This search goes through 11 films with (11-20) faces to find an ionisation energy of 5.598 eV, within 0.060 eV. One candidate is calculated at a time, using revPBE in SIESTA 5.4.2. Before these calculations, the structures had been relaxed with PBEsol. The band gap of each candidate is known from earlier calculations:

| candidate | crystal structure | film | band gap (eV) |
|---|---|---|---|
| Rb4PdPtC4(11-20) | P-3m1 | 8.0 Å | 0.96 |
| MoSi3C4(11-20) | P3m1 | 4.6 Å | 0.18 |
| ZrZnO3(11-20) | R3c | 10.6 Å | 3.39 |
| HgCdSe2(11-20) | P3m1 | 4.3 Å | 2.13 |
| Si5Sn(11-20) | P3m1 | 7.9 Å, H-capped | 1.25 |
| VGaC2(11-20) | P6_3mc | 8.2 Å | 0.56 |
| GaAlN2(11-20) | P3m1 | 4.7 Å | 1.73 |
| AgInTe2(11-20) | R3m | 4.4 Å | 0.82 |
| ScZnAlO4(11-20) | R3m | 8.0 Å | 3.37 |
| GaAl3N4(11-20) | P3m1 | 7.8 Å | 2.56 |
| GeTe(11-20) | R3m | 12.5 Å | 0.63 |

Earlier results for films with (11-20) faces show that those with a larger band gap mostly have a higher ionisation energy. This guides the choice of the next candidate. First comes GeTe(11-20), with an ionisation energy of 4.442 eV. That is too low, so the next candidate has a larger band gap: GaAlN2(11-20), with 1.73 eV. It gives 5.256 eV. A straight line through the last two results reaches the target at a band gap near 2.19 eV. Next is HgCdSe2(11-20), closest at 2.13 eV, which gives 5.579 eV. That settles it: this is the crystal that was looked for.